### Picking out a crystal with the right formation energy from crystals of space group P1 that contain sulfur

Here we search among 12 crystals of space group P1 that contain sulfur for a formation energy of -0.4035 eV/atom. A result within 0.0200 eV/atom counts as a match. We calculate the candidates one after another with r2SCAN in the unnamed code. For each candidate, the volume per atom is already known from earlier calculations. The table that follows lists them.

```json
[
  {"candidate": "GeSn3Se2S6", "volume per atom (Å³)": 28.8},
  {"candidate": "Li8SeS3O16", "volume per atom (Å³)": 11.9},
  {"candidate": "In4Cu4Te3SeS4", "volume per atom (Å³)": 24.8},
  {"candidate": "ZnCd4HgSe5S", "volume per atom (Å³)": 27.3},
  {"candidate": "In4Cu4TeSe3S4", "volume per atom (Å³)": 23.5},
  {"candidate": "Zn3Cd8HgSe10S2", "volume per atom (Å³)": 26.7},
  {"candidate": "ZnCd8Hg3Se10S2", "volume per atom (Å³)": 27.9},
  {"candidate": "AlGaCu2SeS3", "volume per atom (Å³)": 19.2},
  {"candidate": "AlGaIn2SeS5", "volume per atom (Å³)": 20.5},
  {"candidate": "AlGaIn2Se3S3", "volume per atom (Å³)": 21.7},
  {"candidate": "Zn4Cd8Te4SeS7", "volume per atom (Å³)": 26.6},
  {"candidate": "GeSnSeS3", "volume per atom (Å³)": 27.5}
]
```

Among crystals of space group P1 that contain sulfur, a larger volume per atom mostly goes together with a higher formation energy, as earlier results show. This gives us a useful hint for choosing the next candidate. To begin, we calculate AlGaIn2Se3S3 and obtain a formation energy of -0.7464 eV/atom. Too low, so next comes Zn4Cd8Te4SeS7 with a larger volume per atom of 26.6 Å³, giving -0.7204 eV/atom. Too low. So the next pick has a larger volume per atom. GeSn3Se2S6, with 28.8 Å³, gives -0.4148 eV/atom. We can stop here: this crystal meets the target of -0.4035 eV/atom.